Calculations with HSE06@PBE in GPAW 26.7.0 were used to find the strain along [100] under uniaxial stress at which BaPbO2 (Pma2) has a band gap of 2.438 eV, within 0.008 eV. The geometries come from an earlier relaxation with rev-vdW-DF2. Runs can be performed at 0, +1, +2 and +3 %, and at no other setting.

We started at 0 % and obtained 2.552 eV.

The search began at an extreme setting. That run gave a value above the target. All remaining candidates therefore lie on one side. The next run, at +2 %, gives 2.442 eV.

This lies within the tolerance of the target value. No further runs are needed.